This page tracks a search for the biaxial strain in the (0001) plane that brings the density of InAg2AuPd (R3m) to 11.69 g/cm³ within 0.03 g/cm³, with each run done in MACE 0.3.16 at the MACE-MPA-0 level. Only the settings -3.6, -2.4, -1.2 and 0 % are available for runs, so the search is limited to these.

The search begins at 0 %, where the value is 11.33 g/cm³.

Our current value is too low. Physics points the way here: stretching a crystal usually lowers its density. Following that, we moved to −1.2 % and obtained 11.47 g/cm³.

Drawing a straight line through the last two results puts the target near −3.1 %, so we run at −3.6 %, the closest setting available, and get 11.74 g/cm³.

Since the results at −3.6 % and −1.2 % bracket the target, we try −2.4 %, which lies between them, and get 11.61 g/cm³.

We have to stop here without a match. The settings −3.6 % and −2.4 % sit next to each other, and their results bracket the target of 11.69 g/cm³, but both miss it by more than the tolerance allows. The better one is −3.6 %, at 11.74 g/cm³, and a straight line between them crosses the target near −3.1 %.